The task is to find which of 9 crystals that contain germanium has a mean nearest-neighbour distance of 1.969 Å, give or take 0.030 Å. Each candidate is calculated in turn with SevenNet-l3i5, using SevenNet.

The mean atomic mass needs no new calculation, since it is known for every candidate. Here it is.

| candidate | structure | mean atomic mass (u) |
|---|---|---|
| Ge5SnN8 | R-3m | 42.4 |
| LiPd2Ge | Heusler | 73.1 |
| CrCoGe | P6_3/mmc | 61.2 |
| AuHg2PtGe2 | R-3m | 156.4 |
| SnGeSiC | R3m | 57.9 |
| Zn4Si3GeAs8 | C2 | 63.6 |
| Ga2SiGeO7 | Cm | 32.0 |
| Ge2SnO6 | C2/c | 40.0 |
| TiVSi2Ge2 | F222 | 50.0 |

Earlier results for crystals that contain germanium show that those with a higher mean atomic mass mostly have a larger mean nearest-neighbour distance as well. This trend guides the choice among the candidates.

First in line is Zn4Si3GeAs8, with a result of 2.398 Å. The last result lies above the target, which calls for a lower mean atomic mass. The candidate Ga2SiGeO7, at 32.0 u, yields 1.728 Å. A linear estimate from the two latest results suggests a mean atomic mass of roughly 43.4 u. Among those not yet tried, Ge5SnN8 is nearest, with 42.4 u. Its result is 1.970 Å. This is close enough to the target of 1.969 Å, so this crystal is the one the search was looking for, found after three runs.